The task is to find the biaxial strain in the (001) plane at which WMoO6 (P4/mmm) has a volume per atom of 13.82 Å³, within 0.02 Å³. Calculations with LDA, run in SIESTA 5.4.2, provide the answer. The available runs cover 0, +0.5, +1 and +1.5 % and nothing in between.

We start at 0 % and obtain 13.45 Å³.

So far the result is too low, and stretching a crystal usually gives it more volume. That points the search toward +1 %, where the value becomes 13.70 Å³.

The last two results, joined by a straight line, suggest about +1.48 %. At +1.5 %, the nearest setting on offer, the value is 13.82 Å³.

This lies close enough to the target to end the search.